So here's the problem: for FePt (P4/mmm), what biaxial strain in the (001) plane gives a volume per atom of 13.59 Å³, to within 0.01 Å³? We'll work it out with PBEsol calculations in VASP 6.6.1. Runs exist for 0, +0.5, +1 and +1.5 %. Those are the only settings we can pick from.

Starting at 0 %, the result is 13.41 Å³. The value so far is too low. We know that stretching a crystal usually gives it more volume, so the next setting should lie on the side that corrects this. That points to +0.5 %, which gives 13.47 Å³. Using a straight line through the two latest runs, we'd expect the target at about +1.50 %. We run the nearest setting, +1.5 %, and get 13.59 Å³. So the result falls within the tolerance, and the search is finished after three runs.